At which biaxial strain in the (001) plane does the effective hole mass of NaLaZr2O6 (I-42m) reach 1.19 mₑ, within 0.01 mₑ? Answered by PBE calculations in VASP 6.6.1. Only -3, -1.5, 0, +1.5 and +3 % are available as settings.

Beginning at +1.5 %: 1.34 mₑ. Too high. A second run at -1.5 % shows which way to go. It gives 1.22 mₑ. The step went the right way but not far enough. -3 % gives 1.19 mₑ. This lies within tolerance. No further runs are needed.